Using PET-OMAD-S in UPET, we looked for the pressure at which the lattice parameter a of SrBiNO2 (I4/mcm) equals 5.802 Å to within 0.007 Å. The settings open to us are 0, 2.5, 5 and 7.5 GPa, and no runs are possible in between.

The first run, at 0 GPa, gives 5.896 Å.

Our current value is too high. Physics points the way here: pressure usually shortens the lattice parameters. Following that, we moved to 5 GPa and obtained 5.802 Å.

The result is within the tolerance, which completes the search after two runs.